At what pressure does the volume per atom of Cu2AgSn (R-3m) come to 14.91 Å³, within a tolerance of 0.03 Å³? This is settled by calculations at the PBEsol level in VASP. Calculations are, however, available only at 0, 1.5, 3 and 4.5 GPa, so the answer must be drawn from these settings alone.

The first run, at 0 GPa, gives 15.46 Å³.
Because pressure lowers the volume per atom, a value that is too high indicates which side of the range to explore. The next run, at 3 GPa, yields 15.09 Å³.
On a linear estimate, the target should be met at approximately 4.5 GPa. The closest setting on offer is 4.5 GPa, and there the result is 14.93 Å³.
As this is within the tolerance of the target, the search is complete, having required three runs in all.